One of 14 crystals of space group P31m that contain selenium is wanted whose lattice parameter a is 8.0290 Å within 0.0600 Å. The lattice parameter a comes from PBE runs in VASP, one crystal per run.

The candidates and their known mean atomic mass:

```
candidate      mean atomic mass (u)
Zn6Te3SeS2                       77
Li4Se6CO                         44
Cd6TeSe2S3                       88
Cd6Te3SeS2                      100
Pb6Te3SeS2                      147
Mg3Cd3TeSe2S3                    66
Na2LiGa3Se3S3                    50
Mg3Cd3SeS5                       54
Cd6Te5Se                        116
Mg6Te5Se                         72
Ge6Sn3Te3SeS5                    79
Mg3Cd3Se5S                       70
Hg6Te3SeS2                      144
Na2SeO                           35
```

In earlier results for crystals of space group P31m that contain selenium, mean atomic masses and lattice parameters a mostly rise together: a higher mean atomic mass, a larger lattice parameter a. The selection follows this trend.

1. The calculation for Mg6Te5Se, the first candidate, yields 7.8753 Å.
2. The value falls short of the target, so the next candidate has a higher mean atomic mass. Ge6Sn3Te3SeS5, at 79 u, gives 7.0445 Å.
3. Ge6Sn3Te3SeS5 breaks the rule of thumb: its result lies further from the target, so more than the mean atomic mass plays a part. Since that is too low, Cd6Te5Se, with a higher mean atomic mass of 116 u, is next. Result: 8.0105 Å.

Cd6Te5Se meets the target with 8.0105 Å, after three runs.